This report follows a search among 8 films that contain magnesium. The target is an ionisation energy of 3.9 eV within 0.1 eV, and we calculate each candidate with r2SCAN in GPAW. Earlier calculations provide the band gap of each candidate, listed below.

| candidate | crystal structure | film | band gap (eV) |
|---|---|---|---|
| Mg2Ge3O8(100) | C2/m | 9.7 Å | 4.0 |
| Mg2Ge(110) | antifluorite | 9.0 Å | 0.6 |
| NaMgSb(101) | P4/nmm | 11.8 Å | 0.9 |
| KMgBi(100) | P4/nmm | 7.3 Å | 0.7 |
| Mg2Si(110) | antifluorite | 11.2 Å | 0.6 |
| MgTiO3(001) | C2/m | 6.4 Å | 3.5 |
| MgCdSeS(11-20) | P3m1 | 10.4 Å | 2.5 |
| SrMgSe2(110) | P4/mmm | 11.8 Å | 1.8 |

The choice follows a trend from earlier results for films that contain magnesium: where the band gap is larger, the ionisation energy is mostly higher.

1. First we calculate NaMgSb(101) and obtain 4.9 eV.
2. Too high. We therefore turn to Mg2Ge(110), whose band gap is smaller at 0.6 eV, and obtain 3.9 eV.

This crystal meets the criterion, and the search closes.